A search among point defects in crystals that contain osmium for a wanted value of substitution energy

The question is which of 9 point defects in crystals that contain osmium has a substitution energy of 1.253 eV, within 0.090 eV. The substitution energy was calculated for one candidate at a time, with PBEsol in the unnamed code.

From earlier calculations, the change in volume per atom is already available for all candidates:

| candidate | crystal structure | defect | change in volume (%) |
|---|---|---|---|
| OsMo3 | Pm-3n | Fe-doped, cell of 32 atoms | -0.641 |
| ScOs2 | P6_3/mmc | Hf-doped, cell of 36 atoms | 0.020 |
| CsOs2O6 | Fd-3m | N-doped, cell of 36 atoms | -0.109 |
| ThOs2Si2 | I4/mmm | Co-doped, cell of 25 atoms | -0.966 |
| OsS2 | Pa-3 | Cl-doped, cell of 48 atoms | 0.370 |
| ZrOs2 | P6_3/mmc | Sc-doped, cell of 36 atoms | -0.093 |
| Li2NbOsO6 | R-3 | Te-doped, cell of 40 atoms | 0.108 |
| LiOsO3 | R-3c | Ni-doped, cell of 40 atoms | 0.577 |
| OsAs2 | Pnnm | Ge-doped, cell of 24 atoms | 0.243 |

For point defects in crystals that contain osmium, previous results indicate that the change in volume per atom and the substitution energy tend to rise together: where the change in volume per atom is larger, the substitution energy is mostly higher as well. This informs the order of candidates.

1. For the first candidate, Hf-doped ScOs2, the substitution energy comes out as -0.030 eV.
2. Since the result is below the target, I chose a crystal with a larger change in volume per atom, namely Ni-doped LiOsO3 (0.577 %), which gave 3.576 eV.
3. A linear estimate from the last two results points to a change in volume per atom near 0.218 %. The closest remaining candidate is Ge-doped OsAs2, at 0.243 %, which gives 0.857 eV.
4. Draw a straight line through the last two points. It reaches the target at a change in volume per atom of roughly 0.292 %. Cl-doped OsS2, at 0.370 %, is the closest match left. It gives 1.253 eV.

The result agrees with 1.253 eV, which identifies this crystal as the one sought.